Calculations with LDA in GPAW 26.7.0 are used to determine the strain along a shortest lattice vector under uniaxial stress at which the electron affinity of MoS2 (single layer) equals 4.641 eV, within 0.010 eV. The geometries used here had been relaxed with PBE. Calculations are available only at the following settings: -2, -1, 0, +1 and +2 %.

Starting at 0 %, the calculation returns 4.584 eV. The result falls short of the target. To establish the direction, a second run is made at +1 %. It gives 4.643 eV. This lies within the tolerance of the target value, and the search ends here. An interpolation between runs places exactly 4.641 eV at about +0.97 %.